This workflow looks for the pressure that brings the minimum optical phonon frequency of Al2PN (P3m1) to 140.3 cm⁻¹, allowing a deviation of 0.7 cm⁻¹, and answers the question with LDA calculations in VASP. Calculations are limited to a fixed set of settings, namely 0, 5, 10 and 15 GPa.

The search begins at 0 GPa, where the calculation gives 144.4 cm⁻¹. With the starting setting at the edge of what is available and its result above the target, the search can only proceed in one direction. It moves to 5 GPa, where the calculation returns 140.3 cm⁻¹. The value is close enough to the target, and the workflow ends the search at this point.